# Share of In replaced by Al and the Young's modulus of InN (wurtzite)

At which share of In replaced by Al does the Young's modulus of InN (wurtzite) reach 271.5 GPa, within 7.0 GPa? MACE-MPA-0 calculations in MACE answer this. The entries for this crystal cover 0, 16.7, 66.7, 83.3 and 100 % and no other settings.

The search begins at 0 % with a result of 135.4 GPa. Because the first run, at the end of the range, gave too low a value, all remaining candidates lie on one side. The next is 16.7 %, with a result of 151.9 GPa. The change was in the right direction but too small. A run further on, at 83.3 %, gives 250.6 GPa. A linear estimate through the last two points gives about 97 %, so the next run is at 100 %. It yields 267.7 GPa. This is within the tolerance of the target, and the search ends after four runs.